Tuning of the mean nearest-neighbour distance of HfMoN2 (P-6m2) by biaxial strain in the (10-10) plane

The biaxial strain in the (10-10) plane at which the mean nearest-neighbour distance of HfMoN2 (P-6m2) reaches 2.228 Å within 0.001 Å is sought. It is determined by MACE-MPA-0 calculations with MACE. Results can be obtained at -0.8, 0, +0.8 and +1.6 % and at no intermediate or additional settings.

The first run, at 0 %, gives 2.224 Å. It is known that stretching a crystal usually moves its atoms apart. With the current value too low, +0.8 % was therefore chosen next, and 2.228 Å was obtained. The target of 2.228 Å is thus met within the tolerance, and the search is concluded after two runs.